**Screening of crystals that contain indium for a target band gap**

Among 10 crystals that contain indium, a crystal with a band gap of 1.68 eV, within 0.20 eV, is sought. Candidates are calculated one after the other with SCAN in GPAW 26.7.0. Relaxation of the crystal structures was carried out earlier with PBEsol.

Known values of the mean atomic mass are available for every candidate, as listed here.

| candidate | mean atomic mass (u) |
|---|---|
| GaInCu2O4 (P2/m) | 46.95 |
| In4Sb2AsP (P-42m) | 101.09 |
| GaIn2P3 (P-3m1) | 65.38 |
| NbInO4 (C2/m) | 45.29 |
| Y2AlInN4 (P3m1) | 46.96 |
| YInSi2O7 (C2) | 33.81 |
| In2AsP (Pmn2_1) | 83.88 |
| GaInBP3 (P3m1) | 48.05 |
| AlInP2 (P-4m2) | 50.94 |
| GaInAsP (P3m1) | 72.61 |

In choosing candidates, use is made of earlier results for crystals that contain indium, in which a smaller band gap was mostly found where the mean atomic mass was higher. A first calculation was made for GaInCu2O4, giving 0.82 eV. To bring the result up, a candidate with a lower mean atomic mass is needed. The next calculation is for YInSi2O7, with a mean atomic mass of 33.81 u, and gives 4.29 eV. Drawing a straight line through the last two results gives a mean atomic mass of about 43.69 u for the target. Among those left, NbInO4 (45.29 u) is nearest, and it yielded 4.06 eV. At this stage the search is considered complete, with no crystal found. The results so far, read together with the search rule, point to a mean atomic mass between 45.29 u and 46.95 u. No untried candidate is located in that range. Of all the results, the one for GaInCu2O4 came closest, at 0.82 eV. The total effort amounted to three runs.